**Finding a target band gap within crystals of three elements**

The task is to find, among 13 crystals of three elements, a crystal whose band gap is 2.428 eV, within 0.200 eV. Each candidate is calculated in turn with PBE+D3(BJ) as implemented in CP2K. The table below lists the formation energy of the candidates, as obtained in earlier calculations.

| candidate | formation energy (eV/atom) |
|---|---|
| Ca4BiI5 (I4/mmm) | -1.6326 |
| Mg2SnSe3 (Immm) | -0.9369 |
| KIF2 (R-3m) | -1.9157 |
| CsSrCl3 (Cmcm) | -2.4422 |
| Cs5RbBr6 (P-3m1) | -2.0831 |
| CsMgCl3 (P6_3/mmc) | -2.1111 |
| Zn4Te3Se (P-43m) | -0.4418 |
| Sb4Te3S3 (P2/m) | -0.1926 |
| BPTe4 (I222) | 0.3308 |
| CsKNa2 (P4/mmm) | 0.0374 |
| SnSiO4 (I4_1md) | -1.9833 |
| InAgSn (I4mm) | 0.0397 |
| Ga3AlN4 (P-6m2) | -0.3348 |

Among crystals of three elements, a higher formation energy has mostly gone together with a smaller band gap in earlier results, and the choice of candidates is guided by this.

The search begins with Ga3AlN4. Its band gap is 1.515 eV. With the result below the target, we continue with Mg2SnSe3, whose formation energy is lower at -0.9369 eV/atom. It gives 0.450 eV. With Mg2SnSe3, the value moves away from the target rather than toward it, showing that the formation energy is not the only factor. The search goes on. Since the result is too low, the next candidate should have a lower formation energy. We choose KIF2, with -1.9157 eV/atom, and obtain 2.403 eV. No further crystals need to be examined, since this one meets the target within the tolerance.